**Determination of the pressure that yields a prescribed mean nearest-neighbour distance in MgGa2SiO6 (P-6m2)**

The pressure at which the mean nearest-neighbour distance of MgGa2SiO6 (P-6m2) reaches 1.815 Å, within 0.001 Å, is sought here by calculations with PBEsol in VASP. The settings considered here are restricted to 0, 1.5, 3 and 4.5 GPa.

At 0 GPa, a value of 1.821 Å is obtained. It is known that pressure usually brings the atoms closer together. With the current value too high, the calculation was therefore repeated at 3 GPa, which yielded 1.815 Å. With this value, the target of 1.815 Å is met within the tolerance, so the search was ended after two runs.